## Minimum direct gap across crystals of four elements: search for a target value

Among 9 crystals of four elements, we look for one whose minimum direct gap equals 1.83 eV, within 0.06 eV, calculating one candidate after another with PBE+D3(BJ) in GPAW 26.7.0. Before these calculations, we relax all crystal structures with PBEsol. We already know the mean atomic mass of each candidate. The values follow.

```
candidate,structure,mean atomic mass (u)
Zn3Cd3SeS5,Cm,64.39
MgCd2HgSe4,Cm,95.70
Mg2Cd2TeSe3,P3m1,79.74
Zn3As2S2Cl8,C2/m,46.25
AlIn2AsP2,Imm2,65.58
BeCdSeS,R3m,58.11
Zn2CdSnO4,Pm,53.23
Ga3InAs3P,Pm,72.47
Na2CdSnS4,I-42m,50.67
```

For crystals of four elements, earlier results indicate that the mean atomic mass and the minimum direct gap mostly move in opposite directions. The search therefore picks candidates by their mean atomic mass.

For the first candidate, MgCd2HgSe4, the calculation yields a minimum direct gap of 0.66 eV.

This is too low, so the next candidate has a lower mean atomic mass: Ga3InAs3P, at 72.47 u. It gives 0.25 eV.

The result for Ga3InAs3P increases the distance to the target, against expectation from its mean atomic mass. The search proceeds with other candidates. To bring the result up toward the target, we choose a lower mean atomic mass: Zn3As2S2Cl8 with 46.25 u, giving 2.40 eV.

A straight line through the last two results puts the target at a mean atomic mass of about 53.20 u. Of the remaining candidates, Zn2CdSnO4 comes nearest (53.23 u) and gives 1.83 eV.

The search therefore ends with this crystal as the one sought.